**The Young's modulus of In3AsP2 (Cm) as a function of share of In replaced by Al**

This brief looks for the share of In replaced by Al at which In3AsP2 (Cm) has a Young's modulus of 75.42 GPa, to within 2.00 GPa. The calculations use PET-MAD-S 1.6+D3(BJ) and are run with UPET. For reference, the available settings are 0, 33.3, 50, 83.3 and 100 %, and no others.

The first run, at 100 %, gives 115.06 GPa. A value above the target at the outermost setting leaves settings on one side only. The next, 50 %, yields 91.76 GPa.

A linear estimate based on the two most recent runs points to about 15 %. Running at the nearest setting, 0 %, gives 74.76 GPa. The value is now close enough to 75.42 GPa, and the search ends after three runs.